The aim is to find, among 13 crystals that contain zirconium, one with a formation energy of −1.5362 eV/atom to within 0.0900 eV/atom. I compute the formation energy for one candidate at a time using r2SCAN in the unnamed code.

For each candidate, earlier calculations provide the volume per atom, which I list below.

| candidate | volume per atom (Å³) |
|---|---|
| ZrTiGe2 (R-3m) | 18.864 |
| Zr3O (R-3c) | 17.987 |
| Zr4Al3Ga (Pmmm) | 19.073 |
| ZrHfSn2O6 (P4/mmm) | 14.130 |
| ZrGeO4 (Cmmm) | 11.114 |
| Zr3NbSi4 (Pmmm) | 17.901 |
| Zr4Se7S (C2) | 33.724 |
| Ca3Zr2HfN6 (C2/m) | 13.181 |
| Zr3HfN4 (Cmmm) | 11.948 |
| ZrHfCN (R3m) | 12.317 |
| ZrTiN (Pmn2_1) | 14.207 |
| MgZr2Ti (P4/mmm) | 21.638 |
| Ba4MgZr5O15 (Cmmm) | 14.599 |

In earlier results for crystals that contain zirconium, candidates with a larger volume per atom mostly showed a higher formation energy. I choose the next candidate accordingly.

I start with Zr4Al3Ga, whose formation energy comes out as −0.5092 eV/atom. Too high. A crystal with a smaller volume per atom comes next, namely ZrHfCN at 12.317 Å³, which gives −1.5744 eV/atom. This crystal matches the target of −1.5362 eV/atom within the tolerance, so it is the one I was looking for. The search took two runs.